Calculations with LDA in SIESTA 5.4.2 determine the density of 12 crystals of space group P4/nmm that contain fluorine, one at a time, until one comes to 7.5 g/cm³, within 0.1 g/cm³. The candidates and their known mean atomic masses are:

```
candidate  mean atomic mass (u)
SrCdAsF                    73.5
BaSrF4                     50.2
In2BiF                    114.4
CaClF                      31.5
PbClF                      87.2
SrCdSbF                    85.2
Sb2POF                     61.9
BaZnAsF                    74.2
SnPbF4                     67.0
SrClF                      47.4
BaClF                      63.9
SrBrF                      62.2
```

Earlier data on crystals of space group P4/nmm that contain fluorine show that the density is mostly higher where the mean atomic mass is higher. This holds for crystals of space group P4/nmm that contain fluorine and directs the search.

A first calculation for Sb2POF yields 6.1 g/cm³. The result falls short of the target. SrCdSbF, whose mean atomic mass is higher at 85.2 u, follows and gives 6.5 g/cm³. The target lies above this value, so In2BiF, at a higher mean atomic mass of 114.4 u, is calculated next: 7.7 g/cm³. This is too high, so a crystal with a lower mean atomic mass is next: PbClF, at 87.2 u. It gives 7.5 g/cm³. The crystal matches the target of 7.5 g/cm³. The search ends after four runs.